The question was at which biaxial strain in the (0001) plane the density of Co2CuAg (R3m) reaches 9.601 g/cm³, to within 0.020 g/cm³. I've tried to answer it with PBEsol calculations in VASP 6.6.1. We can run at -1, 0, +1 and +2 %, but not at anything in between or beyond those.

At +2 %, the starting point, the result was 9.494 g/cm³. So far the value had come out too low. As stretching a crystal usually lowers its density, the sensible next step was +1 %, and that run gave 9.613 g/cm³.

That falls within the tolerance, so no further runs were needed. Interpolating between the runs, exactly 9.601 g/cm³ would be reached at about +1.10 %.